This section traces a search for the pressure at which the mean nearest-neighbour distance of K3NaCr2O8 (P-3m1) equals 1.913 Å, within 0.002 Å, based on PBE calculations performed in VASP. Calculations are available only at the following settings: 0, 1.5, 3 and 6 GPa.

At 6 GPa, the initial run returns 1.894 Å. The current value is too low, and the physics offers a clear guide here: pressure usually brings the atoms closer together. Following this, the search turns to 3 GPa, where the value is 1.913 Å. This meets the target of 1.913 Å within the tolerance, which concludes the search after two runs.